## Searching among crystals that contain rubidium for a given density

One at a time, 16 crystals that contain rubidium are calculated with PBE in SIESTA until one has a density of 3.20 g/cm³, within 0.10 g/cm³. The mean atomic mass of each candidate is already known:

| candidate | structure | mean atomic mass (u) |
|---|---|---|
| RbInPbP2 | P-4m2 | 94 |
| Rb2BrClO6 | Cm | 38 |
| Rb2YTe2F | Cmmm | 89 |
| RbNa2BO3 | Pmmn | 27 |
| RbNa3O12 | I-42m | 22 |
| RbLiS | P6_3/mmc | 41 |
| Rb2Cd8AsP5 | P2/m | 81 |
| RbF | rock salt | 52 |
| Rb2BrCl | P4/mmm | 72 |
| RbKSn2O3 | R-3m | 59 |
| Rb2KVF6 | Fm-3m | 37 |
| RbTlF4 | P4/mbm | 61 |
| RbKCu2O3 | R-3m | 43 |
| Rb2CrF6 | Fm-3m | 37 |
| RbScF4 | P4/mbm | 34 |
| Rb2PtCl4 | P4/mmm | 73 |

Earlier results for crystals that contain rubidium show that those with a higher mean atomic mass mostly have a higher density. This guides the choice.

Calculated first, Rb2YTe2F gives 4.32 g/cm³. The value is too high, so RbKSn2O3 is tried next for its lower mean atomic mass of 59 u. It gives 4.07 g/cm³. This is above the target. A candidate with a lower mean atomic mass should help, and RbScF4 has one, at 34 u. Its result is 3.32 g/cm³. Linear estimate from the last two results: a mean atomic mass of about 30 u. Next is RbNa2BO3, nearest at 27 u, giving 3.17 g/cm³. This crystal is the one looked for, found after four runs.